For ScB2 (P6/mmm), the biaxial strain in the (10-10) plane is sought that gives a strain normal to the plane of -0.190 %, with a tolerance of 0.040 %. All runs use PBEsol in GPAW. Only the settings -1.6, -0.8, +0.8 and +1.6 % are available for the calculations.

An initial run at -1.6 % returns 0.403 %. The current result is too high. It is known that a crystal that is stretched in a plane usually gets thinner across it, so the search moves to -0.8 %, where the value is 0.197 %. On a linear estimate the target lies at about +0.70 %. Of the settings available, +0.8 % is nearest. It gives -0.188 %. With this result inside the tolerance, the search is concluded.